Which of 10 crystals of four elements comes to an effective hole mass of 0.32 mₑ, within 0.08 mₑ, was determined through successive LDA calculations in SIESTA 5.4.2, one candidate per run. All calculations start from geometries that had been relaxed with PBE. The candidates and their minimum direct gap, as known from earlier calculations, are set out below.

| candidate | structure | minimum direct gap (eV) |
|---|---|---|
| LiYZr2O6 | Amm2 | 3.838 |
| Zn2CdSnO4 | C2/m | 1.154 |
| YAlGaN3 | Cm | 2.437 |
| ZrHfSi2O8 | I-4m2 | 4.811 |
| ZrHfSnO6 | P3m1 | 2.792 |
| AlGaSbP | R3m | 0.304 |
| HgSnPb4S6 | P-3m1 | 0.373 |
| ZrTiSi2O8 | I-4m2 | 2.483 |
| MgCd3HgTe5 | Imm2 | 0.422 |
| AlGaIn2N4 | Pm | 0.656 |

For crystals of four elements, earlier calculations indicate that the effective hole mass is mostly larger where the minimum direct gap is larger. The search made use of this. The first candidate is Zn2CdSnO4, whose effective hole mass comes out as 1.75 mₑ. The result lies above the target, and the search moves to a smaller minimum direct gap. For AlGaSbP (0.304 eV) the calculation yields 0.12 mₑ. A linear estimate from the two latest results places the target near a minimum direct gap of 0.408 eV. The nearest remaining crystal is MgCd3HgTe5 (0.422 eV), which yields 0.12 mₑ. As the value is below the target, AlGaIn2N4 is chosen next for its larger minimum direct gap of 0.656 eV, and it gives 0.29 mₑ. Its result meets the target of 0.32 mₑ within the tolerance, which identifies it as the crystal sought.